Selecting one of the crystals that contain thallium by its band gap

The question here is which of 12 crystals that contain thallium has a band gap of 1.56 eV, to within 0.10 eV. I calculated the band gap of the candidates one after another with PBEsol, using the unnamed code.

The mean atomic mass of each candidate is already known and is listed in the table below.

<table>
<tr><th>candidate</th><th>mean atomic mass (u)</th></tr>
<tr><td>Tl2O (antifluorite)</td><td>141.6</td></tr>
<tr><td>Nb3Tl (Pm-3n)</td><td>120.8</td></tr>
<tr><td>TlZnBr3 (cubic perovskite)</td><td>101.9</td></tr>
<tr><td>TlO3I (R3m)</td><td>75.9</td></tr>
<tr><td>TlSe (Pm-3m)</td><td>141.7</td></tr>
<tr><td>TlF (Pbcm)</td><td>111.7</td></tr>
<tr><td>TlCdF3 (cubic perovskite)</td><td>74.8</td></tr>
<tr><td>Tl4HgI6 (P4/mnc)</td><td>161.8</td></tr>
<tr><td>AlTlF4 (P4/mmm)</td><td>51.2</td></tr>
<tr><td>TlBiSe2 (R-3m)</td><td>142.8</td></tr>
<tr><td>TlBr (rock salt)</td><td>142.1</td></tr>
<tr><td>TlMnCl3 (cubic perovskite)</td><td>73.1</td></tr>
</table>

Among crystals that contain thallium, a higher mean atomic mass has in earlier calculations mostly gone together with a smaller band gap, and I relied on this to choose the next candidate. I began with Tl2O and found a band gap of 0.00 eV. With the result too low, I selected TlZnBr3, which has a lower mean atomic mass of 101.9 u. It yielded 0.29 eV. This is too low, so I turned to a crystal with a lower mean atomic mass: TlMnCl3, whose mean atomic mass is 73.1 u. It gave 0.67 eV. That is too low. Moving to a lower mean atomic mass, I calculated AlTlF4, whose mean atomic mass is 51.2 u, and found 4.15 eV. After four runs, the search ends without a match. The results so far, together with the rule that guided the search, place the wanted crystal at a mean atomic mass between 51.2 u and 73.1 u, yet none of the untried candidates falls in that interval. The closest value I obtained was 0.67 eV, for TlMnCl3.